We search for the biaxial strain in the (0001) plane at which the volume per atom of W2TeSe2S (P3m1) reaches 20.94 Å³ within 0.03 Å³, computing each run with SevenNet-0+D3(BJ) in SevenNet. We restrict the calculations to the settings -0.8, 0, +0.8 and +1.6 %, since the setup admits no others.

We begin with a run at 0 %. It gives 20.49 Å³. The current value is too low. Since stretching a crystal usually gives it more volume, the search moves to +1.6 %, which gives 20.93 Å³. The result meets the target of 20.94 Å³ within the tolerance, so the search stops here.